For MgZn3Se2S2 (P3m1), I determine with optB88-vdW calculations in SIESTA the strain along [1-100] under uniaxial stress at which the minimum direct gap comes to 1.75 eV within 0.01 eV. Before these calculations, I relaxed the crystal structures with a different method, PBEsol. Calculations were feasible at 0, +1, +2 and +3 % and at no other setting.

My first run, at 0 %, gives 1.79 eV. My first result, obtained at one limit of the settings, exceeded the target. With only one direction left to explore, I ran +2 % next and obtained 1.72 eV. From a linear estimate based on the last two runs, I expect the target near +1.1 %. I run the closest available setting, +1 %, and obtain 1.75 eV. This matches the target of 1.75 eV within the tolerance, so I stopped the search after three runs.